## Search over strain along [001] under uniaxial stress for a prescribed transverse strain of Ba3SnO (Pm-3m)

Target: transverse strain of Ba3SnO (Pm-3m) equal to 0.8 %, tolerance 0.1 %. Variable: strain along [001] under uniaxial stress. Method: MACE-MPA-0. Program: MACE 0.3.16. Runs are available only at the following settings: -3, -1.5, +1.5 and +3 %.

Starting at +1.5 %, the result is −0.4 %.

The current result is too low. It is known that a crystal that is stretched in one direction usually shrinks across it. Accordingly, −1.5 % is chosen next. Result: 0.4 %.

From a linear estimate the target lies at about −3.0 %. At −3 %, the nearest available setting, the value is 0.8 %.

The result agrees with the target of 0.8 % within the tolerance. The search is complete after three runs.